Goal: a shear modulus of 26.47 GPa, within 4.00 GPa, among 13 crystals of space group C2/m. Candidates are run singly with SevenNet-l3i5+D3(BJ) in SevenNet. The mean nearest-neighbour distance of each candidate is known from earlier calculations and is listed below.

```
candidate,mean nearest-neighbour distance (Å)
Zr2Hf3S10,2.543
Zr2HfSe6,2.680
ScAlCu2O4,1.884
MgGeO3,1.874
CaMgH4O4,1.223
Zn3Bi2S2Cl8,2.564
Mg4NiO5,2.090
Y6ScInN8,2.380
Y6TaNbO14,2.104
Hg3Bi2S2Cl8,2.612
LiBiCl4,2.626
MgZnH4O4,1.199
Cd3Bi2S2Cl8,2.620
```

For crystals of space group C2/m, earlier results link a larger mean nearest-neighbour distance to a lower shear modulus in most cases. This trend guides which candidate comes next.

First run: Cd3Bi2S2Cl8, giving 10.44 GPa. The result is below target. Next is Y6ScInN8, with a smaller mean nearest-neighbour distance of 2.380 Å, giving 101.85 GPa. A straight line through the last two results puts the target at a mean nearest-neighbour distance of about 2.578 Å. Closest among those left is Zn3Bi2S2Cl8 (2.564 Å), which gives 13.07 GPa. From a straight line through the last two points, the target lies at a mean nearest-neighbour distance of roughly 2.536 Å. Zr2Hf3S10, with 2.543 Å, comes closest and gives 27.80 GPa. The result lies within the tolerance, so the search stops at this crystal.